The pressure at which the volume per atom of ZrTi3O8 (C2/m) equals 10.885 Å³ within 0.030 Å³ is sought. Calculations are carried out with PET-OMAD-S in UPET. Calculations can be performed only at 0, 3, 6 and 12 GPa.

The first run is made at 6 GPa and gives 10.592 Å³.

So far the result is too low. It is known that pressure lowers the volume per atom. The search is therefore moved to 3 GPa, and 10.735 Å³ is obtained.

A straight line through the last two runs reaches the target at about −0.1 GPa. The nearest available setting, 0 GPa, is used next and gives 10.886 Å³.

The search is complete after three runs: the setting 0 GPa gives 10.886 Å³, which meets the target of 10.885 Å³.